Target substitution energy in point defects in crystals that contain aluminium

We look for a substitution energy of 8.06 eV, within 0.20 eV, among 14 point defects in crystals that contain aluminium. Each candidate gets its own MACE-MPA-0 calculation in MACE.

The change in volume per atom of every candidate has been calculated before. These values appear in the table.

```
candidate    crystal structure                                                                 defect  change in volume (%)
Mn2AlB2                   Cmmm                                             Br-doped, cell of 25 atoms                 17.60
Al3CoNi2                 P-3m1                                             Cu-doped, cell of 36 atoms                  0.56
AlGa3In2As6               P3m1                                             Hg-doped, cell of 48 atoms                  1.33
Al2InP3                   P3m1                                             Sn-doped, cell of 24 atoms                  1.96
Al2Ga2AsN3                P3m1                                             Zn-doped, cell of 32 atoms                 −0.39
AlN                   wurtzite  Se-doped, +0.75% biaxial strain in the (0001) plane, cell of 36 atoms                  2.80
ScAl2InO6                P-3m1                                             Cl-doped, cell of 40 atoms                  3.27
AlGa2N3                   P3m1                                             Si-doped, cell of 24 atoms                 −1.27
LaAlO3                    R-3c                                              H-doped, cell of 40 atoms                 −0.64
TaAl3               Cu3Au type                                             Au-doped, cell of 32 atoms                  0.18
Zr4Al2CN                 P-3m1                                              P-doped, cell of 32 atoms                  2.08
Al3CuAs2Se2              P-4m2                                              S-doped, cell of 32 atoms                 −1.15
YAl3In2N6                 P3m1                                              C-doped, cell of 48 atoms                  0.64
NbAlWC                  P6_3mc                                             Cd-doped, cell of 32 atoms                  1.23
```

The choice is guided by earlier results. For point defects in crystals that contain aluminium, a larger change in volume per atom mostly means a higher substitution energy.

For the first candidate, Sn-doped Al2InP3, the substitution energy is 1.41 eV. Since the result is too low, the next choice is Br-doped Mn2AlB2, with a larger change in volume per atom of 17.60 %. The calculation gives 7.99 eV. Its result lies within the tolerance of the target value, 8.06 eV. This crystal is the one sought.